**The band gap of crystals that contain gallium: a screening**

Calculations with r2SCAN+D4 in VASP, one candidate at a time, should find which of 11 crystals that contain gallium has a band gap of 5.493 eV within 0.200 eV. Before these calculations, the crystal structures were relaxed with PBE. The following table shows the mean atomic mass, known in advance for every candidate.

| candidate | structure | mean atomic mass (u) |
|---|---|---|
| Al2GaInO6 | P-6m2 | 33.5 |
| NaGaSeS | P3m1 | 50.9 |
| GaInSb2 | P3m1 | 107.0 |
| GaInO3 | R32 | 46.5 |
| GaCuO2 | R3m | 41.3 |
| LuAl6GaO12 | R3 | 29.9 |
| GaIn4As2N3 | R3m | 72.1 |
| GaInBi2O6 | P-6m2 | 69.8 |
| GaCuO2 | P3m1 | 41.3 |
| GaF3 | R-3c | 31.7 |
| GaIn3As2P2 | P-4m2 | 78.2 |

To choose among the candidates, the search uses what earlier results show for crystals that contain gallium, namely that a higher mean atomic mass mostly comes with a smaller band gap.

Starting with GaCuO2 (R3m), we find a band gap of 0.000 eV. Too low, so we pick a crystal with a lower mean atomic mass, namely LuAl6GaO12 at 29.9 u. It yields 5.389 eV. With this result, the search has found the crystal it needs.